Which of the crystals that contain aluminium has the elastic constant C12 I want?

Using CHGNet 0.3.0 in the chgnet package, I searched 14 crystals that contain aluminium for an elastic constant C12 of 68 GPa, within 5 GPa, one calculation at a time.

For each candidate, the volume per atom is known from earlier calculations. Here are the values.

```
candidate,structure,volume per atom (Å³)
InAlN2,P3m1,13.27
AlRu,CsCl type,13.48
AlN,rock salt,8.40
DyAl2,cubic Laves,20.28
AlFeO3,R3c,9.61
AlAs,wurtzite,23.55
Al2O3,R-3,9.21
GaAlSb2,P-4m2,29.82
Sr2VAlO6,Fm-3m,11.34
Al2Au,antifluorite,18.50
TiAl2BiO6,R3,10.64
AlIn3N4,R3m,14.66
AlInP2,P3m1,23.10
La3Al2FeO9,P4/mmm,11.48
```

In earlier results for crystals that contain aluminium, a larger volume per atom is mostly paired with a lower elastic constant C12. I used that pattern to decide which candidate to try. First up is GaAlSb2, with an elastic constant C12 of 39 GPa. That is too low, so next comes a crystal with a smaller volume per atom: AlAs, with 23.55 Å³. It gives 49 GPa. Drawing a straight line through the last two results, I expect the target near a volume per atom of 11.64 Å³. The closest candidate left is La3Al2FeO9, at 11.48 Å³, which gives 131 GPa. Fitting a straight line to the last two results suggests a volume per atom of about 20.75 Å³. The nearest remaining candidate, DyAl2 with 20.28 Å³, gives 70 GPa. This crystal fits the target of 68 GPa, and I stopped there after four runs.